Finding the biaxial strain in the (0001) plane that gives Bi2S3 (R-3m) a chosen strain normal to the plane

Calculations with r2SCAN+D4 in VASP 6.6.1 are used to find out at which biaxial strain in the (0001) plane the strain normal to the plane of Bi2S3 (R-3m) equals 0.734 %, within 0.200 %. Only the following settings are available for runs: -1.5, -0.75, +0.75 and +1.5 %.

Starting at +0.75 %, we find -0.797 %.

At this stage the value is too low. Physics helps with the next step: a crystal that is stretched in a plane usually gets thinner across it. We therefore choose -0.75 %, which gives 0.804 %.

The value falls within the tolerance, so no further runs are needed. In all, the search took two runs.

Interpolated between the runs, the value would equal 0.734 % at roughly -0.684 %.